For NiSi2 (fluorite), the maximum zone-centre phonon frequency without LO shift depends on the shear strain between [110] and [001]. This search finds the shear strain between [110] and [001] that gives a maximum zone-centre phonon frequency without LO shift of 345.8 cm⁻¹, within 1.0 cm⁻¹. The calculations are done with PBEsol in the unnamed code. Only the settings 0, +2.25, +4.5 and +6.75 % are available for runs.

The search starts at 0 %. The result is 330.9 cm⁻¹. The first run used the setting at one end of the range, and its value is too low. Only settings on one side of it remain. The next run uses +2.25 %. It gives 339.0 cm⁻¹. The last two results define a straight line. This line meets the target at about +4.1 %. The next run uses the nearest setting, +4.5 %, and gives 346.2 cm⁻¹. This value lies within the tolerance. The search is complete after three runs.